Search among crystals of four elements for a target degree of spin polarisation near the Fermi level

This entry searches 8 crystals of four elements for a degree of spin polarisation near the Fermi level of 81.4 % within 1.0 %. Each candidate is calculated in turn with PBEsol in VASP 6.6.1. Structures used here come from an earlier relaxation with LDA. The mean atomic mass is already known for each candidate:

```
candidate	structure	mean atomic mass (u)
GaFeAg2Te4	I-4	106
CsTiSeS	Pmm2	73
KTiSeS	Pmm2	49
MnCoNi3Pt3	P-4m2	109
Cu2GeSnO6	R3	41
RbTiSeS	Pmm2	61
BaLaFe2O6	Fm-3m	48
MnCoNi3Pd3	P-4m2	76
```

In earlier results for crystals of four elements, those whose mean atomic mass is higher mostly have a lower degree of spin polarisation near the Fermi level. The selection follows this rule, restricted to crystals of four elements.

The search begins with RbTiSeS, whose degree of spin polarisation near the Fermi level comes out at 84.3 %.

Above target, so a higher mean atomic mass is needed. CsTiSeS, at 73 u, gives 81.0 %.

This matches the target of 81.4 % within the tolerance, so the crystal is the one looked for.